The task: among 13 crystals that contain sulfur, find one whose density is 3.5 g/cm³, within 0.2 g/cm³. We run r2SCAN in VASP 6.6.1 for one crystal at a time. We do not need to calculate the mean atomic mass. It is known for all candidates:

```
candidate    structure  mean atomic mass (u)
PbS2            rutile                  90.4
As2S          P6_3/mmc                  60.6
Te3S        Cu3Au type                 103.7
Zn2S3            P-3m1                  45.4
Ge3S        Cu3Au type                  62.5
MnS              I-4m2                  43.5
Te2S3            P-3m1                  70.3
WS2        cubic Laves                  82.7
MgS               Imm2                  28.2
BeS           P6_3/mmc                  20.5
GaS           P6_3/mmc                  50.9
ZnS                 Cm                  48.7
NiS2          fluorite                  40.9
```

To choose, we use what earlier results show for crystals that contain sulfur. Those with a higher mean atomic mass mostly have a higher density as well. First up is As2S, with a density of 5.1 g/cm³. Too high. The next candidate should have a lower mean atomic mass. We choose MnS, whose mean atomic mass is 43.5 u, and get 3.4 g/cm³. Target met: MnS comes out at 3.4 g/cm³. In total we made two runs.